Here 10 sheets that contain hafnium are searched for a band gap of 0.498 eV, within 0.040 eV. PBE runs in the unnamed plane-wave code take them one after another. Known from earlier calculations, the mean nearest-neighbour distance values of the candidates are as follows.

| candidate | mean nearest-neighbour distance (Å) |
|---|---|
| HfSn3Se2S6 | 2.615 |
| HfTiGe2Te8 | 2.740 |
| HfSiGeSnTe8 | 2.745 |
| SrHfTe6 | 3.095 |
| HfS2 | 2.557 |
| HfSnSeS3 | 2.593 |
| HfPtTe2S2 | 2.569 |
| HfSn2Te3SeS2 | 2.683 |
| HfTiSi2Te8 | 2.687 |
| Hf4PtSe2S8 | 2.527 |

Earlier results for sheets that contain hafnium show that a larger mean nearest-neighbour distance mostly goes with a smaller band gap. This guides the choice.

To begin, SrHfTe6 was calculated. It gives 0.000 eV. The last result is below the target, so the search moves to a smaller mean nearest-neighbour distance. HfTiGe2Te8, with 2.740 Å, gives 0.487 eV. That matches 0.498 eV within the tolerance, so this is the crystal.